Question: which of the 8 crystals of space group F-43m has a net spin moment per atom of 0.483 μB, within 0.040 μB? The net spin moment per atom is calculated with PBE+U in VASP, one candidate at a time.

Volume per atom of the candidates, from earlier calculations:

| candidate | volume per atom (Å³) |
|---|---|
| Na4CrF7 | 17.26 |
| Co5HgO8 | 10.36 |
| MgCr4CoO8 | 10.87 |
| Mn4ZnAlO8 | 11.15 |
| CoNi5O8 | 10.08 |
| Gd4MgRh | 28.24 |
| CdCo5O8 | 10.21 |
| MnCu4F7 | 15.79 |

Among crystals of space group F-43m, a larger volume per atom has mostly gone with a larger net spin moment per atom in earlier results. The choice of candidate follows this trend. For Co5HgO8, the first candidate, the net spin moment per atom is 0.214 μB. Below the target, so the choice moves to a larger volume per atom. Mn4ZnAlO8 (11.15 Å³) gives 1.214 μB. The result exceeds the target. Next: MgCr4CoO8, whose volume per atom is smaller (10.87 Å³). Result: 0.643 μB. No crystal found. The volume per atom sought lies between 10.36 Å³ and 10.87 Å³, as follows from the results so far and the rule guiding the search. None of the remaining untried candidates has a volume per atom there. Closest value: 0.643 μB, for MgCr4CoO8.